Problem: determine the pressure that gives TiRe2WTe8 (Pm) a lattice parameter a of 6.3182 Å ± 0.0020 Å. Method: PBE+D3(BJ), as run in VASP 6.6.1. The admissible settings are 0, 0.5, 1 and 1.5 GPa, and no values between them are computed.

We begin at 0 GPa, which yields 6.3225 Å. Result so far: too high. Physical basis for the next step: pressure usually shortens the lattice parameters. Next setting: 1 GPa, giving 6.3038 Å. The target is bracketed by the runs at 0 GPa and 1 GPa. At 0.5 GPa, in between, the result is 6.3134 Å. No setting meets the target. The target of 6.3182 Å lies between the results for 0 GPa and 0.5 GPa, which are neighbouring settings, but neither result is within the tolerance. The closest is 0 GPa, with 6.3225 Å. A straight line between the two results reaches 6.3182 Å at about 0.24 GPa.